Here we search 8 crystals that contain tellurium for a maximum zone-centre phonon frequency without LO shift of 162 cm⁻¹, allowing 8 cm⁻¹. The calculations use r2SCAN in VASP 6.6.1 and treat one candidate at a time. From earlier calculations, the mean nearest-neighbour distance of each candidate is already known. The values are listed below.

| candidate | structure | mean nearest-neighbour distance (Å) |
|---|---|---|
| Mg2TeSe | R3m | 2.63 |
| Hg2TeSe | R3m | 2.72 |
| CaTeO4 | I4_1/a | 1.93 |
| CdSnTe2 | P4/mmm | 3.11 |
| Cd4Te3Se | P3m1 | 2.77 |
| PbTe | NiAs type | 3.29 |
| NbTe | NiAs type | 2.79 |
| Pb2TeS | R-3m | 3.08 |

Earlier results for crystals that contain tellurium show that those with a larger mean nearest-neighbour distance mostly have a lower maximum zone-centre phonon frequency without LO shift. We use this to guide the choice of candidates. We begin with CaTeO4, which gives 791 cm⁻¹. We are above the target, and a crystal with a larger mean nearest-neighbour distance comes next: Pb2TeS, at 3.08 Å. Its result is 167 cm⁻¹. The result lies within the tolerance, which makes this the crystal sought. No further candidates need to be checked.